Searching crystals of space group P2_1/c that contain oxygen for a given formation energy

Out of 11 crystals of space group P2_1/c that contain oxygen, which one has a formation energy of -2.6519 eV/atom, to within 0.0400 eV/atom? I calculated the candidates one by one with SevenNet-0+D3(BJ) in SevenNet 0.13.0.

For each candidate we already have the volume per atom from earlier calculations:

```
candidate  volume per atom (Å³)
YTaO4                    13.265
BaLa2ZrO6                17.050
YScAl2O6                 11.444
YNbO4                    13.410
ZrTiPb2O6                13.271
HfTiPb2O6                13.060
ScAl2InO6                10.964
SrLa2ZrO6                15.704
SiGeO4                    8.686
CaLa2ZrO6                14.501
Sc2ZnSiO6                 9.761
```

Earlier results for crystals of space group P2_1/c that contain oxygen suggest that a larger volume per atom usually goes with a lower formation energy, and we use that to guide the choice. First up is CaLa2ZrO6, and its formation energy is -3.4213 eV/atom. Too low, so the next choice is Sc2ZnSiO6, whose volume per atom is smaller at 9.761 Å³. The result is -2.9242 eV/atom. The value is below the target. A crystal with a smaller volume per atom is needed, so I took SiGeO4 (volume per atom of 8.686 Å³), and it gives -2.2421 eV/atom. At this point there is nothing left to try. The rule we used, together with the values already in hand, puts the volume per atom of the wanted crystal between 8.686 Å³ and 9.761 Å³, with -2.6519 eV/atom as the aim. None of the untried candidates has a value in that range. For reference, Sc2ZnSiO6 came closest at -2.9242 eV/atom.